We looked for the biaxial strain in the (110) plane that brings the mean nearest-neighbour distance of Mg2CdHg2Te5 (I-4m2) to 2.810 Å (tolerance 0.002 Å), calculating with PET-MAD-S 1.6 in UPET. Only -3, -1.5, 0, +1.5 and +3 % can be used as settings for the runs.

The first run, at +3 %, gives 2.836 Å. The value so far is too high. Since stretching a crystal usually moves its atoms apart, the next run uses +1.5 %, which gives 2.826 Å. Linearly, the target should lie near -0.9 %. The closest setting available is -1.5 %, and it gives 2.809 Å. That falls within the tolerance, which ends the search after three runs.

The table below summarises each run in turn, in the order carried out.

```
strain (%)  mean nearest-neighbour distance (Å)
3                                         2.836
1.5                                       2.826
-1.5                                      2.809
```